Here it is shown how one of 11 crystals of space group R-3m that contain chlorine can be found with a static permittivity within 0.4 of 9.3. Each calculation is made with PBEsol in VASP and covers a single candidate. Earlier calculations have provided the minimum direct gap of all candidates. They are collected in the following table.

```
candidate  minimum direct gap (eV)
Tl2BrCl                      1.939
Ba2AuClO2                    2.253
Sr2PCl                       1.448
Na2BrCl                      4.163
Li4NCl                       1.924
K4BrCl3                      4.536
Ba2CuClO2                    2.290
Sr2BN2Cl                     2.929
K5ICl4                       3.533
Sr2NCl                       1.774
Ca2PCl                       1.635
```

The choice of candidates can be guided by earlier results for crystals of space group R-3m that contain chlorine. In those, the static permittivity was mostly lower when the minimum direct gap was larger.

First, Sr2NCl is calculated, and a value of 15.3 is found. The value is too high. The next candidate is therefore Sr2BN2Cl, whose minimum direct gap of 2.929 eV is larger, and 7.9 is found for it. The value is too low. The next candidate is therefore Ba2CuClO2, whose minimum direct gap of 2.290 eV is smaller, and 8.8 is found for it. From the last two results, a straight line suggests a minimum direct gap of about 1.935 eV. The candidate closest to this is Tl2BrCl, with 1.939 eV, and a value of 19.2 is found. If a straight line is drawn through the last two results, the target is expected at a minimum direct gap of about 2.273 eV. The closest candidate left is Ba2AuClO2 (2.253 eV), for which 9.2 is obtained. Since the result is close enough to the target, 9.3, this crystal is taken as the answer.